Screening crystals that contain hafnium for a target formation energy

Which of 10 crystals that contain hafnium reaches a formation energy of −1.384 eV/atom, within 0.100 eV/atom? To answer this, the formation energy is computed with PBE in GPAW for one candidate at a time. For all candidates the mean atomic mass is known in advance, as the following table shows.

```
candidate,structure,mean atomic mass (u)
HfTi3Si4,Pmc2_1,54
ZrHfNb2N4,Pmm2,64
Zr3Hf3Ge2O16,C2,50
ZrHfS3O,Amm2,64
HfWC,Pnma,125
Zr3HfS8,I-42m,59
Zr2HfSnO8,Amm2,51
HfWC2,P-6m2,97
HfTa2VSi4,Pmm2,88
ZrHfC2,P4/mmm,73
```

The choice is guided by earlier results for crystals that contain hafnium, where the formation energy is mostly higher when the mean atomic mass is higher.

The first candidate is ZrHfC2, whose formation energy comes out as −0.964 eV/atom. With the last result too high, ZrHfNb2N4 is chosen next for its lower mean atomic mass of 64 u. Its calculation gives −1.384 eV/atom. With this value the crystal meets the requirement, and no further candidates need to be calculated.